The target for CdCu2GeTe4 (I-4) is a volume per atom of 28.52 Å³, within 0.05 Å³. The setting to find is the biaxial strain in the (110) plane, and PET-OMAD-S calculations in UPET are used for it. Calculations can be done at -0.75, 0, +0.75 and +1.5 % and at no other setting.

We start at 0 % and get 28.19 Å³. So far the result is too low. We know that stretching a crystal usually gives it more volume. That points to +0.75 %, which gives 28.43 Å³.

That was the right way, though not far enough. A run further on, at +1.5 %, gives 28.67 Å³. No setting meets the target. +0.75 % and +1.5 % are neighbours, and 28.52 Å³ lies between their results, but neither is within the tolerance. The closest is +0.75 %, at 28.43 Å³. A straight line between the two reaches 28.52 Å³ at about +1.03 %.